The question is which of 11 crystals of two elements has a minimum direct gap of 5.04 eV, within 0.30 eV. The minimum direct gap is calculated for one candidate at a time with HSE06@PBE in GPAW. All structures were relaxed with r2SCAN before these calculations were carried out.

The following table lists the mean atomic mass of the candidates, which is known beforehand.

| candidate | structure | mean atomic mass (u) |
|---|---|---|
| CaCl2 | rutile | 37 |
| Si11C | C2 | 27 |
| BeS | zinc blende | 21 |
| Sb2O3 | P-3m1 | 58 |
| BN | zinc blende | 12 |
| SiO2 | P6_222 | 20 |
| RbO | P-62m | 51 |
| CO2 | P3_221 | 15 |
| In2O3 | C2/m | 56 |
| Nb2O5 | Cm | 38 |
| NaN3 | P4/mmm | 16 |

Among crystals of two elements, minimum direct gap mostly falls as mean atomic mass rises according to earlier results. This trend was used to pick the next candidate.

The search begins with Si11C. Its minimum direct gap comes out as 0.97 eV.

The value is too low. A candidate with a lower mean atomic mass, BN at 12 u, was calculated next and yields 10.61 eV.

A linear estimate from the last two results places the target near a mean atomic mass of 21 u. The closest remaining candidate is BeS, at 21 u, which gives 6.88 eV.

No crystal meeting the criterion was identified in three runs. The required mean atomic mass is estimated to lie between 21 u and 27 u, judging from the results obtained and the rule followed in the search. None of the candidates not yet computed has a value in that range. The best result was recorded for BeS: 6.88 eV.